Choosing from crystals that contain oxygen on the basis of density

Among 8 crystals that contain oxygen, one is sought whose density lies within 0.200 g/cm³ of 6.594 g/cm³. The density is obtained candidate by candidate from PBEsol calculations in the unnamed plane-wave code. The following table gives the known mean atomic mass of every candidate.

```
candidate          mean atomic mass (u)
CsO2 (I4/mmm)                        55
BaSrHf2O6 (Imm2)                     68
Mg3ZnHg2O6 (C2)                      53
Cd4SiSnO8 (F-43m)                    52
VPb2BiO6 (P4/mmm)                    77
Mg6ZnO7 (R-3m)                       23
MgZrO3 (Imma)                        33
SrBi2O6 (P-31m)                      67
```

Within crystals that contain oxygen, earlier work shows that a higher density is mostly found together with a higher mean atomic mass, and candidates are chosen accordingly. The first calculation, for BaSrHf2O6, yields 8.072 g/cm³. The value lies above the target, so Mg3ZnHg2O6, whose mean atomic mass of 53 u is lower, is calculated next, giving 6.519 g/cm³. With the target of 6.594 g/cm³ met within the tolerance, the search ends here, after two runs, with this crystal.